Task: among 10 crystals that contain molybdenum, find one with a transverse speed of sound of 2.802 km/s, within 0.100 km/s. Method: MACE-MPA-0. Program: MACE. One candidate per run. Earlier calculations give the mean nearest-neighbour distance of each candidate. The table lists them.

| candidate | structure | mean nearest-neighbour distance (Å) |
|---|---|---|
| Cs2MoCl6 | Fm-3m | 2.73 |
| CrMoN2 | P6_3/mmc | 2.10 |
| NbMoC | P4/nmm | 2.11 |
| Zr2HfMoC2N2 | Pm | 2.24 |
| Zr3Al2MoN2 | P3m1 | 2.38 |
| V5Mo3 | P4/mmm | 2.65 |
| WMoSb2P2 | Cm | 2.50 |
| MoSnSe4 | Imma | 2.61 |
| TaRuWMo | F-43m | 2.74 |
| TaNb2Co8Mo | P-4m2 | 2.49 |

Among crystals that contain molybdenum, a larger mean nearest-neighbour distance mostly goes with a lower transverse speed of sound, according to earlier results. We use this to choose the next candidate.

Run 1 is for MoSnSe4. It gives 1.506 km/s. The last result is too low, so the search moves to a smaller mean nearest-neighbour distance. Zr3Al2MoN2 (2.38 Å) gives 3.433 km/s. A straight line through the last two results puts the target at a mean nearest-neighbour distance of about 2.46 Å. Of the candidates left, TaNb2Co8Mo comes nearest with 2.49 Å, and it gives 2.751 km/s. TaNb2Co8Mo gives 2.751 km/s. This meets the target of 2.802 km/s, after three runs.